The task is to find the strain along [0001] under uniaxial stress that brings the mean nearest-neighbour distance of SiGe6Sn (P3m1) to 2.488 Å, within 0.002 Å, using PBEsol in Quantum ESPRESSO 7.5. Here the choice is fixed in advance: a run is possible at -1.5, 0, +1.5 and +3 % and at no other setting.

Starting with 0 %, the result is 2.469 Å. With the value too low, and given that stretching a crystal usually moves its atoms apart, the next setting to try is +3 %. It gives 2.488 Å. Here the result is inside the tolerance, and the search is done after two runs.